Search for the biaxial strain in the (100) plane that gives SiGe9 (Imm2) the wanted mean nearest-neighbour distance

Using GPAW with PBEsol, a series of runs for SiGe9 (Imm2) was made to locate the biaxial strain in the (100) plane that gives a mean nearest-neighbour distance of 2.416 Å to within 0.001 Å. Runs are restricted to -1.5, -1, -0.5 and 0 %.

The first run, at -0.5 %, gives 2.432 Å. It is known that stretching a crystal usually moves its atoms apart. With the current value too high, -1 % is chosen next and yields 2.424 Å.

The linear estimate based on the last two runs is about -1.50 %. Running at the nearest available setting, -1.5 %, yields 2.416 Å. This lies within the tolerance, so the search ends here.